This search looked for a crystal among 13 crystals of four elements whose effective electron mass was 0.313 mₑ to within 0.030 mₑ. Each candidate was calculated separately with SCAN in VASP. Structural relaxation had been done earlier with PBEsol, and those structures were used as input.

The following values of band gap, one per candidate, came from earlier calculations.

| candidate | structure | band gap (eV) |
|---|---|---|
| MnBiS2Cl | C2/m | 1.10 |
| Ba3ZrTi2O9 | Pmm2 | 2.61 |
| Al2Ga3InN6 | P3m1 | 1.18 |
| TaSbN2O | Fmmm | 0.35 |
| YSc3Ga3N7 | R3m | 0.90 |
| Li2TaNbO6 | R-3 | 3.28 |
| SrZrCO | P3m1 | 1.84 |
| K2NaGaAs2 | Ibam | 1.33 |
| MgZn4Te2Se3 | R3m | 1.20 |
| Li2NbSbO6 | P4/mmm | 1.67 |
| KTiBiO4 | P4/nmm | 2.63 |
| CaTa4Sn3O14 | R-3m | 1.41 |
| AlGa9In2N12 | P31m | 1.81 |

In earlier results for crystals of four elements, a larger effective electron mass was mostly found where the band gap was larger. This trend guided the search.

1. Starting with K2NaGaAs2, the result was 0.150 mₑ.
2. The value was too low. The search moved to a larger band gap with AlGa9In2N12 (1.81 eV), which gave 0.165 mₑ.
3. Being too low, the value called for a crystal with a larger band gap. SrZrCO, at 1.84 eV, was chosen and gave 0.796 mₑ.

The search ended without a match. Based on the results so far and the rule that guided the search, the wanted crystal was expected to have a band gap between 1.81 eV and 1.84 eV, but none of the untried candidates fell in that range. The closest result was that of AlGa9In2N12, at 0.165 mₑ.